Among 8 crystals of space group R3m, a crystal is sought with a density of 4.90 g/cm³, within a tolerance of 0.10 g/cm³. The density of each candidate is calculated in turn with SevenNet-l3i5+D3(BJ), using SevenNet. Each candidate is listed below with its mean atomic mass, which does not need to be calculated.

```
candidate    mean atomic mass (u)
BaPbSO                         98
CsKSI3Br3                      92
BiSbS3                         85
BiSbTe3                       143
Bi2Te2S                       141
Zn4Cd3Se3S4                    69
W4SeS7                         87
BiSbSe3                       114
```

Among crystals of space group R3m, a higher mean atomic mass has in earlier results mostly gone together with a higher density. The search draws on this tendency.

W4SeS7 is calculated first and gives 8.18 g/cm³. The result lies above the target. A candidate with a lower mean atomic mass is therefore selected, namely Zn4Cd3Se3S4, at 69 u, and its calculation yields 4.92 g/cm³. Accordingly, this is the crystal that was looked for, and no further candidates need be examined.